At which pressure does the volume per atom of Si7Ge (Cmm2) reach 21.25 Å³ within 0.05 Å³? Determined by calculations with Tersoff in LAMMPS. The available settings are limited to 0, 1.5, 3 and 4.5 GPa.

First run at 0 GPa gives 21.61 Å³. The result is too high, and pressure lowers the volume per atom. The search therefore continues with 3 GPa, giving 20.91 Å³. A straight line through the last two runs reaches the target at about 1.5 GPa. The nearest available setting, 1.5 GPa, gives 21.25 Å³. With 21.25 Å³ at 1.5 GPa, the target of 21.25 Å³ is met after three runs.